To find a crystal with a Young's modulus of 124.82 GPa (tolerance 7.00 GPa) among 14 crystals that contain aluminium, we calculated candidates individually with PET-OMat-S in UPET 0.3.1. Below, the candidates are listed together with their volume per atom, taken from earlier calculations.

<table>
<tr><th>candidate</th><th>volume per atom (Å³)</th></tr>
<tr><td>Ta5AlC6 (P-3m1)</td><td>11.033</td></tr>
<tr><td>Al5GaP5N (Cm)</td><td>18.863</td></tr>
<tr><td>AlGa2In2P5 (Imm2)</td><td>22.970</td></tr>
<tr><td>TiAl3Co3W (P-4m2)</td><td>13.331</td></tr>
<tr><td>ScAl2In3N6 (P2/m)</td><td>11.356</td></tr>
<tr><td>Al2Ga2Bi3As (Fmm2)</td><td>30.867</td></tr>
<tr><td>YAlInN3 (P3m1)</td><td>12.066</td></tr>
<tr><td>Al3GaIn2N6 (P3m1)</td><td>12.544</td></tr>
<tr><td>AlBSbAs (Pmm2)</td><td>21.281</td></tr>
<tr><td>AlGa5As3P3 (Cm)</td><td>22.272</td></tr>
<tr><td>Mn6AlAuC2 (P4/mmm)</td><td>11.589</td></tr>
<tr><td>NbAl6W (C2/m)</td><td>15.570</td></tr>
<tr><td>Nb6AlPt (P-4m2)</td><td>17.655</td></tr>
<tr><td>TiAlNi6 (Pmm2)</td><td>11.534</td></tr>
</table>

Earlier results for crystals that contain aluminium show that those with a larger volume per atom mostly have a lower Young's modulus, and this trend guided the choice of candidates.

The first candidate, AlBSbAs, gives a Young's modulus of 106.21 GPa.

Next, Al5GaP5N was chosen for its smaller volume per atom of 18.863 Å³, since the previous value was too low. It yields 126.31 GPa.

This crystal is therefore the one sought, and the search ended after two runs.